**Screening crystals of four elements by formation energy**

Among 8 crystals of four elements, we look for one with a formation energy of −1.01 eV/atom, within 0.07 eV/atom. We calculate candidates one by one with PBE in SIESTA 5.4.2.

Our starting point is the mean atomic mass of each candidate, listed below.

```
candidate   structure  mean atomic mass (u)
CoNiPt6Si8         Cm                  94.5
Hf2Ti2VN5        R-3m                  57.4
GaInSbAs3        P3m1                  88.5
Ti2SnPbO6      P4/mmm                  51.8
NbCr2WN2       P4/nmm                  68.1
Ag2PdPbO4       I-4m2                  74.2
Ni2CuAuSn2      P-3m1                 102.6
GaBSbAs          P3m1                  69.3
```

The choice follows a trend seen in earlier results for crystals of four elements. Those with a higher mean atomic mass mostly have a higher formation energy.

1. We start with Ni2CuAuSn2, whose formation energy comes out at 0.01 eV/atom.
2. Too high. A lower mean atomic mass should help, so we try Ag2PdPbO4 (74.2 u) and get −0.37 eV/atom.
3. Since the value lies above the target, we move to a lower mean atomic mass and take Hf2Ti2VN5, at 57.4 u. It yields −1.74 eV/atom.
4. Linear estimate: a mean atomic mass of about 66.4 u. Among the remaining crystals, NbCr2WN2 (68.1 u) comes nearest, and its result is −0.58 eV/atom.

With a target of −1.01 eV/atom, the results and the search rule bound the mean atomic mass below by 57.4 u and above by 68.1 u. No untried candidate lies within these bounds, so the search stops after four runs without a result. The closest result is that of NbCr2WN2, −0.58 eV/atom.